The search is among 15 crystals that contain ruthenium. The target is a density of states near the Fermi level of 0.573 states/eV per atom, within 0.040 states/eV per atom. Calculations are made singly, with PBE in SIESTA 5.4.2. Relaxation of the structures was done beforehand, with PBEsol. Known values of mean atomic mass are given for all candidates in the following table.

| candidate | mean atomic mass (u) |
|---|---|
| TiInRu2 (P4/mmm) | 91.2 |
| RuWP2 (Pmn2_1) | 86.7 |
| Ru2SiGe (Heusler) | 75.7 |
| Ga2RhRu (Heusler) | 85.9 |
| La2AlRuO6 (I4/m) | 50.2 |
| Ni3RuSi3Ge (Pm) | 54.3 |
| PdRu3Si4 (Amm2) | 65.2 |
| Co2Ru2Si3Ge (Pm) | 59.6 |
| MnRu2Si (Heusler) | 71.3 |
| Sr2ZrRuO6 (P4/mmm) | 46.4 |
| PtRu2 (P6_3/mmc) | 132.4 |
| PtRu3 (Imm2) | 124.6 |
| HfRuSnPbO6 (F-43m) | 70.1 |
| CoRu3 (Pmm2) | 90.5 |
| NiRu (R-3m) | 79.9 |

Earlier results are available for crystals that contain ruthenium. They show that those with a higher mean atomic mass mostly have a higher density of states near the Fermi level, and the candidates are chosen accordingly.

The search begins with Sr2ZrRuO6. It gives 0.465 states/eV per atom.

This is too low. So a crystal with a higher mean atomic mass is taken next: Ni3RuSi3Ge, with 54.3 u. It gives 0.244 states/eV per atom.

The result for Ni3RuSi3Ge does not follow the rule of thumb. It is further from the target. More than the mean atomic mass must matter. The search continues. With the result below the target, I go to a higher mean atomic mass and calculate Ru2SiGe (75.7 u). It gives 0.157 states/eV per atom.

The result for Ru2SiGe moved away from the target. This goes against the rule of thumb. So the mean atomic mass is not all that counts. The search is continued. Since the result is too low, the next candidate has a higher mean atomic mass. I chose TiInRu2 (91.2 u), which gives 0.716 states/eV per atom.

The last two results are joined by a straight line. It meets the target near a mean atomic mass of 87.2 u. So RuWP2 is taken, at 86.7 u, and gives 0.591 states/eV per atom.

This crystal meets the requirement. The search is finished after five runs.